Selection from crystals that contain arsenic by effective hole mass

Among 12 crystals that contain arsenic, a crystal with an effective hole mass of 0.29 mₑ within 0.02 mₑ is sought. The candidates are calculated one after another with SCAN in GPAW 26.7.0. The calculations were carried out on structures that had already been relaxed with PBE.

The band gap of each candidate, known from earlier calculations, is listed in the following table.

```
candidate,structure,band gap (eV)
Al2Ga4As3P3,Cm,1.3
Al3As2P,Imm2,1.8
Al2Ga4Sb2AsP3,Cm,0.6
Ga4AsP3,Cm,1.6
AgHgAsS3,Cc,1.4
Al2Ga4SbAs2P3,Cm,0.9
AlGa2AsPN,C222_1,1.1
Al4As3P,Cc,1.8
Ga10SbAsP8,Pm,0.6
Ga3AlAs4,Pm,0.7
Ga8As7P,Cm,0.6
AlGa2AsP2,P3m1,1.5
```

Among crystals that contain arsenic, a larger band gap has been found in earlier results to go mostly with a larger effective hole mass, and the selection was guided accordingly.

Calculation of AlGa2AsP2 as the first candidate yields 0.20 mₑ. The result lies below the target. Accordingly, Ga4AsP3, whose band gap of 1.6 eV is larger, is calculated next and gives 0.18 mₑ. The result for Ga4AsP3 moved away from the target, contrary to the rule of thumb, so the band gap alone does not decide the outcome. The search is nevertheless continued. To raise the result, a crystal with a larger band gap is selected: Al3As2P (1.8 eV). Its calculation yields 0.29 mₑ. The target of 0.29 mₑ is reached within the tolerance, and the search was completed after three runs with this crystal.